### Search over thickness of a film with (010) faces for a target electron affinity in NbAlO4 (Pnc2)

The task is to find the thickness of a film with (010) faces at which the electron affinity of NbAlO4 (Pnc2) reaches 4.66 eV, within 0.03 eV, using r2SCAN calculations in the unnamed plane-wave code. The crystal structures had been relaxed with PBEsol before these calculations. Runs are possible at 4.6, 6.9, 9.2 and 11.5 Å only, so the answer has to be one of these settings.

Starting at 4.6 Å, the calculation gives 4.76 eV. A value above the target came from the very first run, which used an extreme setting. Only the settings on the opposite side are left, and 9.2 Å is tried next, giving 4.36 eV. The runs at 4.6 Å and 9.2 Å lie on either side of the target, so 6.9 Å is chosen next. The result is 4.65 eV. Here the target of 4.66 eV is met within the tolerance, after three runs in total.

The table that follows gives every run in the sequence in which it was carried out.

```
thickness (Å)  electron affinity (eV)
4.6                              4.76
9.2                              4.36
6.9                              4.65
```